Looking for a crystal with a chosen minimum direct gap among crystals of 5 elements

The question here was which of the 10 crystals of 5 elements reaches a minimum direct gap of 6.0 eV to within 0.2 eV. I used r2SCAN in the unnamed code and calculated the candidates one after the other.

Since the mean atomic mass was already available for all candidates, I collected it in this table.

\begin{tabular}{lrr}
\hline
candidate & structure & mean atomic mass (u) \\
\hline
BaNaTiBiO6 & F-43m & 51.32 \\
BaSrHfSnO6 & F-43m & 61.81 \\
Sr2CaGa3Sn3H3 & R3 & 65.30 \\
SrTiSnPbO6 & Pmm2 & 55.74 \\
Sr3TaIn3Si2O14 & P321 & 46.45 \\
Zn3Cd3TeSe3S2 & P31m & 80.17 \\
BaScBO3F2 & P-62c & 34.89 \\
Y3Al2GaIn2N8 & Cm & 45.76 \\
Cs2Ag2SiGeO6 & C2 & 56.52 \\
BaSrCa2Sb2O & I4mm & 80.66 \\
\hline
\end{tabular}

I chose the next candidate based on earlier results for crystals of 5 elements, where a higher mean atomic mass usually comes with a smaller minimum direct gap. I started with Sr2CaGa3Sn3H3, which gave 0.9 eV. To bring the result up, I went to BaScBO3F2, which has a lower mean atomic mass (34.89 u). Its result was 5.9 eV. This crystal matches the target of 6.0 eV within the tolerance, which ended my search.